The target is a defect formation energy of 3.9 eV, within 0.3 eV. There are 9 aluminium vacancies to choose from. Candidates are calculated one by one, using r2SCAN in VASP 6.6.1.

We start from known values. Earlier calculations give the outward shift of the neighbours of all candidates, listed here.

```
candidate,crystal structure,defect,mean outward shift of neighbours (Å)
TaNb2Al12Mo,Pmmm,"Al vacancy (site 3 of 6), cell of 31 atoms",-0.05
LaYAl2O6,Imm2,"Al vacancy, cell of 39 atoms",0.12
AlP,zinc blende,"Al vacancy, cell of 53 atoms",0.02
Al5InN6,Cm,"Al vacancy (site 4 of 5), cell of 35 atoms",0.22
YSc2AlN4,P2/m,"Al vacancy, cell of 31 atoms",0.24
HfNb3Al2C2,P3m1,"Al vacancy (next to 6 Al and 6 Nb), cell of 31 atoms",-0.02
SrAl4,I4/mmm,"Al vacancy (5-fold site), cell of 24 atoms",-0.15
Nb6AlGa,Pm-3,"Al vacancy, cell of 31 atoms",0.02
LuAl2,cubic Laves,"Al vacancy, cell of 23 atoms",-0.05
```

The choice is guided by earlier results. In aluminium vacancies, the outward shift of the neighbours and the defect formation energy mostly rise together. A larger outward shift of the neighbours points to a higher defect formation energy.

The Al vacancy in HfNb3Al2C2 is calculated first. The result is 3.1 eV. The value is too low. The next crystal, the Al vacancy in AlP, has a larger outward shift of the neighbours: 0.02 Å. It gives 4.0 eV. The search ends here. This crystal is the one sought.